# Searching crystals that contain gallium for a wanted minimum direct gap

Among 11 crystals that contain gallium, we want one whose minimum direct gap is 0.865 eV, within 0.060 eV. The minimum direct gap comes from WC calculations in SIESTA, one crystal at a time.

We already know the mean atomic mass of all candidates. The table gives it.

| candidate | structure | mean atomic mass (u) |
|---|---|---|
| ScGaO3 | R-3c | 32.5 |
| AlGa3As3P | Cm | 61.5 |
| ZnGaTlO4 | R3m | 57.6 |
| Ga4P3F3 | Cm | 42.9 |
| Al2GaIn2P5 | Cm | 50.8 |
| Ga3SbAsP | Imm2 | 72.8 |
| GaAlP2 | P-4m2 | 39.7 |
| Al2Ga3InP6 | P3m1 | 47.0 |
| Ga4As3F3 | Cm | 56.1 |
| Ga4N3F3 | Cm | 37.8 |
| AlGaIn2O6 | Cm | 42.2 |

We use a trend from earlier results. In crystals that contain gallium, a higher mean atomic mass usually comes with a smaller minimum direct gap.

The search begins with ScGaO3, which gives 2.969 eV. The result is too high, so we go to a higher mean atomic mass. The next candidate is AlGa3As3P (mean atomic mass 61.5 u). We get 0.899 eV. The search ends here, after two runs. This is the crystal we looked for.